# Finding the biaxial strain in the (0001) plane that gives CaSb2O6 (P-31m) a target volume per atom

The aim is to find the biaxial strain in the (0001) plane that brings the volume per atom of CaSb2O6 (P-31m) to 13.43 Å³, with a tolerance of 0.03 Å³. Runs were done with rev-vdW-DF2 in CP2K. Runs can only be performed at the following settings: -4.5, -3, -1.5 and 0 %.

The initial run was done at 0 % and yields 14.05 Å³.
The value so far is too high. Since stretching a crystal usually gives it more volume, the next run uses −3 %, which gives 13.65 Å³.
A linear estimate from the last two runs puts the target at about −4.7 %. The closest setting available, −4.5 %, was used and gives 13.45 Å³.
The target of 13.43 Å³ is thus met within tolerance, and the search stops here.

For reference, the complete set of runs is given below, in the order in which they were performed.

| strain (%) | volume per atom (Å³) |
|---|---|
| 0 | 14.05 |
| −3 | 13.65 |
| −4.5 | 13.45 |